The question addressed here is what biaxial strain in the (001) plane gives KTaO3 (cubic perovskite) a band gap of 2.112 eV, to within 0.008 eV. Each step is a calculation with PBE, carried out in CP2K 2026.2. The available settings are limited to -2, -1, 0, +1 and +2 %.

The search begins at 0 %, which yields 2.091 eV.

This is too low, and a single run does not show which direction to take, so a second run is made at −2 %. It gives 2.133 eV.

On a straight-line estimate the target falls at about −1.0 %, so the next run is at the nearest setting, −1 %. It gives 2.113 eV.

This is within the tolerance of the target, so the search ends here.